The aim is to find which of 12 crystals that contain sulfur has a band gap of 3.381 eV, within 0.100 eV. The band gap is calculated for one candidate at a time with HSE06@PBE in GPAW. The crystal structures were relaxed with PBEsol before these calculations. For each candidate, the mean atomic mass is available in advance:

```
candidate     structure  mean atomic mass (u)
K2S3               Pnma                    35
WSnS5                C2                    66
KYSO               P2/m                    44
NaPt2S3            R-3m                    85
CaMgSO              R3m                    28
CaZr2PbS6          Pmm2                    62
Mg3Hg3Se4S2          Cm                    88
Zn2BeSeS2          Imm2                    47
YAlS3              Imma                    42
SnSO4              Pnma                    36
Sr3Nb4Pb3S16       C2/m                    68
Ga2TeS2          I4_1md                    66
```

The candidates are crystals that contain sulfur. For such crystals that contain sulfur, earlier results link a higher mean atomic mass with a smaller band gap in most cases. The choice relies on this link.

The first calculation, for K2S3, yields a band gap of 2.323 eV. Since the value is below the target, a crystal with a lower mean atomic mass is chosen next. This is CaMgSO (28 u), which gives 3.296 eV. This crystal meets the target, which ends the search.